**A target formation energy among crystals that contain tungsten**

Candidates: 14 crystals that contain tungsten. Target formation energy: -0.7844 eV/atom, within 0.0300 eV/atom. Method: r2SCAN+D3(BJ) in VASP, one candidate at a time. The table lists the volume per atom for each candidate. The values come from earlier calculations.

| candidate | structure | volume per atom (Å³) |
|---|---|---|
| WSeS | Imm2 | 19.282 |
| W3MoTe2Se6 | Pm | 21.874 |
| W4Te3Se5 | Cm | 22.489 |
| W2SnSe2S4 | Cm | 20.574 |
| WMo3S8 | Pm | 18.186 |
| ReWTe2Se2 | P3m1 | 23.035 |
| NbWSe3S | P3m1 | 20.593 |
| TaW2MoS8 | Pmm2 | 18.252 |
| ZrTaW2SeS7 | Pm | 19.688 |
| VWS4 | Cm | 17.371 |
| W2Mo2TeSe3S4 | Pm | 19.779 |
| W3MoTe3SeS4 | Pm | 21.125 |
| Ti2WMoSe8 | P-6m2 | 21.224 |
| NbReWSnS8 | Pmm2 | 19.479 |

Earlier results for crystals that contain tungsten show a trend. Those with a larger volume per atom mostly have a higher formation energy. This guides the choice.

1. VWS4 is calculated first. It gives -1.0117 eV/atom.
2. That is too low. The next candidate has a larger volume per atom: TaW2MoS8, at 18.252 Å³. It gives -1.0621 eV/atom.
3. The result for TaW2MoS8 moved away from the target. This goes against the rule of thumb. The volume per atom alone does not decide the outcome. A candidate with a larger volume per atom was needed because the result was too low. W2Mo2TeSe3S4, with 19.779 Å³, gave -0.7810 eV/atom.

The result matches -0.7844 eV/atom. This crystal is the answer.